This part concerns Si3C (P-4m2). Using Tersoff calculations in LAMMPS, I search for the biaxial strain in the (001) plane at which its mean nearest-neighbour distance is 2.028 Å, give or take 0.002 Å. I can only run calculations at the following settings: 0, +1.2, +2.4 and +3.6 %.

At +1.2 % I get 2.040 Å. The value so far was too high. Since stretching a crystal usually moves its atoms apart, I moved to 0 %, on the side this points to, and obtained 2.029 Å. This result lies within the tolerance, and I ended the search at this point.